Screening films with (100) faces that contain oxygen by ionisation energy

Which of 10 films with (100) faces that contain oxygen has an ionisation energy of 4.934 eV, within 0.200 eV? The ionisation energy is calculated with LAK in VASP for one candidate at a time. Before these calculations, the structures were relaxed with another method, PBEsol. Values of the band gap for all candidates are available from earlier calculations and appear below.

<table>
<tr><th>candidate</th><th>crystal structure</th><th>film</th><th>band gap (eV)</th></tr>
<tr><td>GeO2(100)</td><td>rutile</td><td>11.1 Å</td><td>2.99</td></tr>
<tr><td>Mg5ZnO6(100)</td><td>–</td><td>13 Å, Mg at the surface</td><td>3.76</td></tr>
<tr><td>ScInO3(100)</td><td>C2/m</td><td>11.5 Å</td><td>2.59</td></tr>
<tr><td>Mg4ZnO5(100)</td><td>–</td><td>9 Å, Mg at the surface</td><td>0.34</td></tr>
<tr><td>Mg3ZnSn2O6(100)</td><td>–</td><td>13 Å, Sn at the surface</td><td>2.08</td></tr>
<tr><td>SrLaGaO4(100)</td><td>I4mm</td><td>5.8 Å</td><td>2.80</td></tr>
<tr><td>Hf2SeO3(100)</td><td>–</td><td>10 Å, Se at the surface</td><td>1.30</td></tr>
<tr><td>LaCuSeO(100)</td><td>P4/nmm</td><td>8.0 Å</td><td>1.67</td></tr>
<tr><td>SiO2(100)</td><td>rutile</td><td>12.6 Å</td><td>5.62</td></tr>
<tr><td>HfO2(100)</td><td>P4_2/nmc</td><td>3.6 Å</td><td>4.49</td></tr>
</table>

Since earlier results for films with (100) faces that contain oxygen show a larger band gap mostly going with a higher ionisation energy, the candidates are chosen accordingly.

For SiO2(100), the first candidate, the result is 9.110 eV.

Next, because the value is too high, comes Mg3ZnSn2O6(100), whose band gap of 2.08 eV is smaller. Its result is 5.138 eV.

A straight line through the last two results puts the target at a band gap of about 1.90 eV. Of those left, LaCuSeO(100) comes nearest (1.67 eV), and it gives 3.673 eV.

Taken together, the results so far and the rule guiding the search place the sought crystal at a band gap between 1.67 eV and 2.08 eV. None of the candidates not yet computed falls in that range, so the search closes after three runs without a match. The nearest value came from Mg3ZnSn2O6(100), at 5.138 eV.